For La2I3Cl3 (Amm2), the strain along [100] under uniaxial stress is varied until the mean nearest-neighbour distance is 3.0508 Å within 0.0006 Å. Each run is an optB88-vdW calculation in CP2K. We can run at -1.5, -0.75, 0, +0.75 and +1.5 %, nothing in between.

At 0 % the result is 3.0570 Å. Too high, with no direction known from one run. Second run at −0.75 %: 3.0600 Å. A straight line through the last two runs reaches the target at about +1.55 %. The nearest available setting is +1.5 %, which gives 3.0511 Å. The run at +1.5 % gives 3.0511 Å, which meets the target. Total: three runs.